Screening crystals that contain nitrogen for a target transverse speed of sound

Using HSE06 in VASP 6.6.1, we calculate the transverse speed of sound of 9 crystals that contain nitrogen one by one until we find a transverse speed of sound of 5.87 km/s within 0.08 km/s. The volume per atom of every candidate is already known from previous calculations. The values are collected here:

| candidate | volume per atom (Å³) |
|---|---|
| GaN (wurtzite) | 11.4 |
| Al4CSN2 (I-42m) | 12.6 |
| B2PN (P-4m2) | 8.6 |
| Al4GaAs3N2 (I-4m2) | 17.1 |
| Al4CN2O (I-42m) | 10.8 |
| B2AsN (P-4m2) | 9.4 |
| AlN (wurtzite) | 10.4 |
| GaAlN2 (P3m1) | 10.8 |
| Al4SeCN2 (I-42m) | 13.1 |

Among crystals that contain nitrogen, a larger volume per atom has so far mostly gone with a lower transverse speed of sound. This guides the choice of the next candidate.

The first candidate is B2AsN, and its transverse speed of sound comes out as 6.13 km/s.

That is too high, so the next candidate has a larger volume per atom: AlN, with 10.4 Å³. It gives 6.34 km/s.

For AlN the rule of thumb fails, since its result lies further from the target. Other factors besides the volume per atom matter, and the search continues. We need to come down, so we try a larger volume per atom: GaN at 11.4 Å³, which gives 4.38 km/s.

As the value falls short of the target, the next candidate is chosen with a smaller volume per atom. This is Al4CN2O (10.8 Å³), which yields 5.88 km/s.

That makes it the crystal we set out to find.